Which biaxial strain in the (001) plane gives the wanted mean nearest-neighbour distance for ZrHfNb2O8 (Amm2)

The mean nearest-neighbour distance of ZrHfNb2O8 (Amm2) should come to 2.067 Å, within 0.002 Å. The question is which biaxial strain in the (001) plane achieves this. Runs with r2SCAN in VASP are used to find out. The search is limited to -2, -1, 0, +1 and +2 %. Runs cannot be made at any other setting.

A first calculation at -1 % gives 2.036 Å.
The value so far is too low. It is known that stretching a crystal usually moves its atoms apart. The next setting is therefore 0 %. It gives 2.046 Å.
A straight line through the last two runs reaches the target at about +2.1 %. The nearest available setting is +2 %. It gives 2.066 Å.
That is close enough to 2.067 Å. No further runs are needed.